Calculations with PET-OMAD-S in UPET were used to find which of 13 crystals that contain yttrium has a Young's modulus of 294.90 GPa, within 9.00 GPa. We calculated one candidate at a time. Previous calculations give the formation energy of all candidates. They are summarised in the table that follows.

| candidate | structure | formation energy (eV/atom) |
|---|---|---|
| LaY2Se3 | Immm | −1.853 |
| YAg2PS4 | C2/m | −0.651 |
| Y6ScGaN8 | R-3m | −1.648 |
| YZnPb | half-Heusler | −0.320 |
| Y2Zn2AuPt | P4mm | −0.661 |
| Y3Al2GaIn2N8 | Cm | −0.876 |
| Y3Sc2AlN6 | P3m1 | −1.752 |
| YScAl2N4 | C2/m | −1.527 |
| YSc3As4 | R-3m | −1.451 |
| Y5AuTe4 | I4/m | −1.283 |
| YTaGa3Ag3 | P-4m2 | −0.143 |
| YSc2Ga3N6 | C2/m | −0.954 |
| YGa2Pd | Cmmm | −0.771 |

Earlier results for crystals that contain yttrium show that those with a higher formation energy mostly have a lower Young's modulus. This trend guides the choice of candidates.

1. For the first candidate, Y5AuTe4, the Young's modulus came out as 72.66 GPa.
2. The last result fell short of the target. We therefore moved to a lower formation energy and calculated Y3Sc2AlN6 (−1.752 eV/atom), obtaining 296.29 GPa.

It is therefore the crystal that was looked for. The search required two runs.